For Si (I4/mmm), the share of Si replaced by Ge is to be found at which the mean nearest-neighbour distance comes to 2.34 Å ± 0.01 Å. Each setting is calculated with r2SCAN in VASP. Calculations are available only at the following settings: 0, 37.5, 62.5, 87.5 and 100 %.

Run 1 is made at 87.5 %. It gives 2.43 Å. A second run at 37.5 % is needed, as the value is too high and one point alone cannot show which way to go. It yields 2.37 Å. A linear estimate from the last two points puts the target near 12 %, so the run is made at 0 %, the closest setting available, and gives 2.34 Å. The deviation from the target is now within the tolerance. The search therefore ends after three runs.

Each run mentioned above appears once in the table below, in the order of execution.

| share replaced (%) | mean nearest-neighbour distance (Å) |
|---|---|
| 87.5 | 2.43 |
| 37.5 | 2.37 |
| 0 | 2.34 |